Among 11 crystals of space group P-3m1, one with an elastic constant C44 of 81.74 GPa, within 6.00 GPa, was sought. Candidates were calculated one after another with PBEsol, using the unnamed code. Below, each candidate is listed with its mean nearest-neighbour distance, taken from earlier calculations.

```
candidate   mean nearest-neighbour distance (Å)
Lu2O3                                     2.210
NiPdSn2                                   2.612
Ba2SrTi3O9                                2.133
Ti2RuC2N                                  2.120
Ti3Mo3C2O4                                2.161
HfTi2N3                                   2.143
TaVC2                                     2.158
Y2InN3                                    2.384
Cd3SeS2                                   2.725
Y3Sb2S                                    2.923
ZrTaC2                                    2.261
```

In earlier results for crystals of space group P-3m1, those with a larger mean nearest-neighbour distance tended to have a lower elastic constant C44. Candidates were chosen with this in mind. The calculation for Ti3Mo3C2O4, the starting candidate, gave 121.59 GPa. Too high. The search moved to a larger mean nearest-neighbour distance and chose Y2InN3, at 2.384 Å, which gave 81.24 GPa. As this crystal met the target of 81.74 GPa, it was taken as the result of the search.